# Choosing the strain along [111] under uniaxial stress that gives MgO (rock salt) a target volume per atom

The task: find the strain along [111] under uniaxial stress at which MgO (rock salt) has a volume per atom of 9.375 Å³, give or take 0.007 Å³. Each trial is a PBE+D3(BJ) calculation run in SIESTA. For this exercise, a calculation can be done at -2.4, -1.6, -0.8 and 0 %, but not in between or beyond these values.

We start at 0 %. The result is 9.471 Å³. The current value is too high, and stretching a crystal usually gives it more volume. Both together point to -0.8 % as the next setting. Running it gives 9.420 Å³. Using a linear estimate through the last two points gives about -1.51 %. The nearest setting is -1.6 %, and there the value is 9.373 Å³. This meets the target of 9.375 Å³ within the tolerance, which took three runs in all.